The question for GaInO3 (R3c) is at which biaxial strain in the (11-20) plane its mean nearest-neighbour distance reaches 1.9627 Å, within 0.0020 Å. We are answering it with PET-MAD-S 1.6+D3(BJ) calculations in UPET. We can carry out the calculations at -3, -1.5, 0, +1.5 and +3 %, and at no other settings.

The first run, at 0 %, gives 1.9700 Å.

So far the result is too high. Since stretching a crystal usually moves its atoms apart, we moved to -1.5 % next, and that gave 1.9585 Å.

No setting meets the tolerance. The neighbours -1.5 % and 0 % bracket the target of 1.9627 Å, with -1.5 % nearer at 1.9585 Å. Drawing a straight line between their results, we would expect 1.9627 Å at about -1.0 %.